### Adjusting the biaxial strain in its plane to reach a target ionisation energy in CoCl2 (single layer)

For CoCl2 (single layer), an ionisation energy of 6.396 eV is wanted, with a tolerance of 0.009 eV. The biaxial strain in its plane is changed from run to run, and the ionisation energy is calculated each time with PBE in GPAW. For this question, the settings at which runs can be carried out are 0, +1.2, +2.4 and +3.6 %, and no others.

The search is started at 0 %, where 6.273 eV is obtained. The search was started at an extreme setting, and the result came out too low. Only one direction is left open. With +1.2 %, the next run yields 6.336 eV.

The next setting is found with a straight line through the last two runs, which meets the target at about +2.3 %. At +2.4 %, the nearest setting available, a value of 6.395 eV is obtained. This is within the tolerance, so the search is complete.